# The strain along [11-20] under uniaxial stress at which NbMoS4 (P-6m2) reaches the wanted volume per atom

The question was which strain along [11-20] under uniaxial stress brings the volume per atom of NbMoS4 (P-6m2) to 17.14 Å³, give or take 0.01 Å³. I answered it with GFN1-xTB runs in tblite. The calculations can only be done at -1, -0.5, 0, +0.5 and +1 %, so those are the values to pick from.

I started at 0 %. That gave 17.04 Å³. We are too low at this point. It is known that stretching a crystal usually gives it more volume. That points to +0.5 %, which gives 17.09 Å³. Drawing a straight line through the last two points gives about +1.00 %. The closest I could run was +1 %, which gave 17.14 Å³. This lies within the tolerance of the target. The search took three runs.